At which strain along [100] under uniaxial stress does the minimum direct gap of BaPb3O4 (I4mm) reach 2.466 eV, to within 0.010 eV? Calculations with r2SCAN in the unnamed plane-wave code answer the question. The available runs cover -0.75, 0, +0.75 and +1.5 % and nothing in between.

At 0 %, the first calculation yields 2.606 eV.

That is too high, and a single run does not show which way to go, so a second run follows at +1.5 %. It gives 2.471 eV.

This result falls inside the tolerance, and the search stops here.